The study searches 17 crystals that contain carbon for one with a Young's modulus of 188 GPa, within 10 GPa. We compute the Young's modulus for one candidate after another, using PET-OMat-S in UPET. From earlier calculations, the formation energy of each candidate is known:

```json
[
  {"candidate": "TaMoC2", "structure": "P-3m1", "formation energy (eV/atom)": -0.13},
  {"candidate": "Mn6AlCuC2", "structure": "P4/mmm", "formation energy (eV/atom)": -0.12},
  {"candidate": "Ti6CrSiC4", "structure": "P-6m2", "formation energy (eV/atom)": -0.69},
  {"candidate": "TiTaV2C4", "structure": "C2/m", "formation energy (eV/atom)": -0.62},
  {"candidate": "Ti3CrC2", "structure": "P6_3/mmc", "formation energy (eV/atom)": -0.50},
  {"candidate": "TiNb3C2N2", "structure": "R3m", "formation energy (eV/atom)": -0.92},
  {"candidate": "SiC", "structure": "wurtzite", "formation energy (eV/atom)": -0.26},
  {"candidate": "Fe2TeC", "structure": "Pmc2_1", "formation energy (eV/atom)": 0.44},
  {"candidate": "CdGeB2C", "structure": "Pmn2_1", "formation energy (eV/atom)": 0.53},
  {"candidate": "Zr3NbC4", "structure": "Pm-3m", "formation energy (eV/atom)": -0.83},
  {"candidate": "ZrTaAlC", "structure": "P-3m1", "formation energy (eV/atom)": -0.61},
  {"candidate": "NbCr5C6", "structure": "Pmmm", "formation energy (eV/atom)": 0.07},
  {"candidate": "Ge2SnPb2C", "structure": "I-4m2", "formation energy (eV/atom)": 0.66},
  {"candidate": "Ti2Mo2CN", "structure": "Imm2", "formation energy (eV/atom)": -0.63},
  {"candidate": "Hf2Ti2CrC5", "structure": "R-3m", "formation energy (eV/atom)": -0.66},
  {"candidate": "TiMoCN", "structure": "R3m", "formation energy (eV/atom)": -0.76},
  {"candidate": "Ni5PdC2", "structure": "C2", "formation energy (eV/atom)": 0.08}
]
```

Earlier results for crystals that contain carbon show that those with a higher formation energy mostly have a lower Young's modulus. This guides the choice of candidates. For Ni5PdC2, the first candidate, we obtain a Young's modulus of 157 GPa. The result falls short of the target. We therefore pick Mn6AlCuC2, whose formation energy is lower at −0.12 eV/atom, and obtain 191 GPa. This crystal is the one the search looks for, so it ends here.